For Nb2Mo2CN3 (P2/m) we ask which strain along [010] under uniaxial stress gives a volume per atom of 10.223 Å³ within 0.010 Å³. The answer comes from a series of PBEsol calculations carried out in SIESTA. Our choice is restricted to -2, -1, 0, +1 and +2 %, because these are the only settings at which a run can be done.

At 0 %, the starting point, the result is 10.245 Å³. So far the result is too high. We know that stretching a crystal usually gives it more volume, and this tells us which side to move to. The next setting is -2 %, and it gives 10.143 Å³. Since the results at -2 % and 0 % are on opposite sides of the target, the next run is at -1 %, in between. It gives 10.194 Å³. Between -1 % and 0 % there is no further setting to try, and neither of them comes within the tolerance of the target, even though 10.223 Å³ lies between their results. The closer one is 0 %, giving 10.245 Å³. Drawing a straight line between the two results, the target is reached at about -0.4 %.